For SnO (P4/nmm), we search for the share of Sn replaced by Sb that gives a lattice parameter c of 4.6692 Å, within 0.0080 Å. Each run uses PBE+D3(BJ) in VASP 6.6.1. We can run the calculations only at 0, 6.25, 12.5 and 25 %.

The first run, at 12.5 %, gives 4.6381 Å. This is too low, and one run does not show which way to go, so we try 6.25 % next. It gives 4.6731 Å. With this result inside the tolerance, the search is complete. Between the runs, an interpolation puts exactly 4.6692 Å at about 6.95 %.